Using PBEsol in the unnamed plane-wave code, the gap between filled and empty levels was computed candidate by candidate to find, among 13 ruthenium-doped crystals that contain oxygen, one at 0.222 eV within 0.020 eV.

Prior calculations supplied the change in volume per atom for the candidates, which is tabulated as follows.

| candidate | crystal structure | defect | change in volume (%) |
|---|---|---|---|
| LaAlO3 | R-3c | Ru-doped, cell of 40 atoms | 1.8 |
| Ta2O5 | Cmmm | Ru-doped, cell of 28 atoms | −1.1 |
| MgTa2O6 | P4_2/mnm | Ru-doped, cell of 36 atoms | −0.8 |
| Al2O3 | R-3c | Ru-doped, cell of 70 atoms | 1.0 |
| V2Mn2O7 | C2/m | Ru-doped, cell of 33 atoms | 0.5 |
| LaNbO4 | I4_1/a | Ru-doped, cell of 48 atoms | 0.0 |
| V2O5 | Pmmn | Ru-doped, cell of 28 atoms | −1.4 |
| BaSr2Ti3O9 | P-3m1 | Ru-doped, cell of 30 atoms | −0.1 |
| YTaO4 | P2/c | Ru-doped, cell of 24 atoms | −0.1 |
| LiLa2FeO6 | R-3 | Ru-doped, cell of 40 atoms | 2.0 |
| MgMn4O6 | P-1 | Ru-doped, cell of 33 atoms | −2.7 |
| SrTiO3 | I4/mcm | Ru-doped, cell of 40 atoms | 0.1 |
| LiNbO3 | R3c | Ru-doped, cell of 40 atoms | −1.0 |

Earlier results for ruthenium-doped crystals that contain oxygen showed that those with a larger change in volume per atom mostly had a smaller gap between filled and empty levels. This trend guided the choice of candidates.

1. For Ru-doped MgTa2O6, calculated first, the gap between filled and empty levels came out as 0.617 eV.
2. The value lay above the target, and the search moved to a larger change in volume per atom. The candidate Ru-doped Al2O3, with a change in volume per atom of 1.0 %, gave 0.217 eV.

This crystal was accordingly the one sought, and no further candidates were examined after two runs.